## Screening crystals of four elements by band gap

To find a crystal with a band gap of 1.37 eV (within 0.10 eV) among 9 crystals of four elements, I ran optB88-vdW calculations in CP2K 2026.2, one candidate after another. These calculations start from structures relaxed earlier with PBEsol.

Here are the candidates with their mean atomic mass, which we already know:

| candidate | structure | mean atomic mass (u) |
|---|---|---|
| Nb5TeSeS2 | Cm | 82 |
| MgCd3Se3S | R3m | 79 |
| HfTiVN3 | I4mm | 53 |
| GeSnSb4Se8 | Cm | 94 |
| TiZnCu2S4 | I-42m | 46 |
| TaNbAg2O6 | R-3 | 59 |
| YScInN3 | I4mm | 48 |
| HfSi3Ge2N8 | Pm | 37 |
| NaLiNb2O6 | R3 | 31 |

I chose candidates with one trend in mind: in earlier results for crystals of four elements, those with a higher mean atomic mass tend to have a smaller band gap.

I started with Nb5TeSeS2, which came out at 0.00 eV. That is too low, so the next candidate had a lower mean atomic mass: TaNbAg2O6, at 59 u. It gave 1.38 eV. This crystal fits the target, so no further candidates needed checking.